To find a crystal among 13 crystals with the wurtzite structure with a minimum direct gap of 3.20 eV (within 0.10 eV), candidates were calculated one after another at the mBJ level using VASP. All calculations were carried out on structures that had been relaxed beforehand using r2SCAN.

The following table lists the mean atomic mass, already known, for each of the candidates.

\begin{tabular}{lr}
\hline
candidate & mean atomic mass (u) \\
\hline
CdTe & 120.00 \\
HgS & 116.33 \\
InN & 64.41 \\
ZnS & 48.72 \\
ZnO & 40.69 \\
SiSn & 73.40 \\
GaN & 41.87 \\
MgSe & 51.64 \\
SiGe & 50.36 \\
AlP & 28.98 \\
ZnTe & 96.49 \\
CdS & 72.23 \\
InSb & 118.29 \\
\hline
\end{tabular}

Earlier results for crystals with the wurtzite structure show that those with a higher mean atomic mass mostly have a smaller minimum direct gap. This guides the choice among the candidates.

We began with SiGe, whose minimum direct gap comes out as 1.16 eV.

Since the result falls short of the target, we moved to a lower mean atomic mass and calculated AlP (28.98 u), obtaining 3.18 eV.

As this value agrees with 3.20 eV within the tolerance, this is the crystal sought, and the search ends here.